## Search among crystals of space group I-4m2 for a target elastic constant C13

To find which of 13 crystals of space group I-4m2 reaches an elastic constant C13 of 45.6 GPa within 2.0 GPa, we ran PET-MAD-S 1.6 calculations in UPET 0.3.1, one candidate at a time. Values of volume per atom for all candidates were available from earlier calculations:

| candidate | volume per atom (Å³) |
|---|---|
| Al5As4P | 22.4 |
| TiBN2Cl | 12.1 |
| Zn4HgS5 | 20.8 |
| ZrTi2WC4 | 10.9 |
| Ge5Pb | 26.0 |
| CaMgHN | 13.2 |
| Ga2InP3 | 22.0 |
| Cd4HgSe5 | 29.0 |
| Zn3Be2Se4S | 19.8 |
| VInSi2O8 | 10.1 |
| Si9Sn | 21.4 |
| Ge4Sn | 25.4 |
| Au4IN | 20.0 |

We used a trend from earlier results for crystals of space group I-4m2: those with a larger volume per atom mostly have a lower elastic constant C13.

The search began with Zn4HgS5. Its elastic constant C13 was 59.5 GPa. Since the result was too high, we chose Al5As4P, with a larger volume per atom (22.4 Å³). Its result was 51.4 GPa. Too high. The next candidate, Ge4Sn, had a larger volume per atom of 25.4 Å³ and came out at 38.8 GPa. No crystal was found. The rule used for the search, together with the results up to that point, placed the required volume per atom between 22.4 Å³ and 25.4 Å³. None of the remaining candidates had a value there. Of the crystals computed, Al5As4P came closest, with 51.4 GPa.